The question for this part of the work was at what share of Se replaced by Te the lattice parameter a of MgZnSe2 (P3m1) comes to 7.0607 Å, within 0.0200 Å. We answered it with PET-OMat-S+D3(BJ) calculations in UPET. The set of settings we were able to run comprises 0, 12.5, 62.5, 87.5 and 100 % and nothing else.

The search opened with a run at 87.5 %, which gave 7.5514 Å.
The result lay too high. To learn which way to move, we ran a second calculation at 12.5 %, giving 7.1351 Å.
Since the previous step moved the right way without reaching the target, the next run was placed further on, at 0 %, giving 7.0747 Å.
That is close enough to the target of 7.0607 Å, and no further runs were needed.